At which biaxial strain in the (010) plane does the volume per atom of Cu4Ag3Pt (Pmm2) come to 14.444 Å³, to within 0.009 Å³? Calculations with EAM in LAMMPS are used to find out. Runs are limited to -0.75, 0, +0.75 and +1.5 %.

Run 1 at −0.75 % gives 14.271 Å³. The current result is too low. Since stretching a crystal usually gives it more volume, the next run uses 0 %, on the side this indicates. It gives 14.339 Å³.

A straight line through the last two points meets the target at about +1.16 %, so the next run is at +1.5 %, the nearest available setting. It gives 14.450 Å³. The deviation from the target is within the tolerance, which ends the search.